The question to be answered is at which biaxial strain in the (001) plane the volume per atom of NiRuGe2 (P2_1/m) reaches 13.98 Å³, within 0.03 Å³. It is answered by calculations with rSCAN in VASP 6.6.1. Only a limited set of settings is available for the calculations, namely -2.4, -1.2, 0, +1.2 and +2.4 %.

A starting value of 14.15 Å³ is obtained at 0 %. It is known that stretching a crystal usually gives it more volume. With the current value too high, the setting is therefore moved to -2.4 %, and 13.82 Å³ is obtained. If the last two points are joined by a straight line, the target is met at roughly -1.2 %. At -1.2 %, the nearest setting that can be used, the result is 13.99 Å³. The required value, 13.98 Å³, is reproduced within the tolerance, and the search is concluded.

A summary of all runs is given in the following table, arranged in the order in which they were made.

```
strain (%)  volume per atom (Å³)
0                          14.15
-2.4                       13.82
-1.2                       13.99
```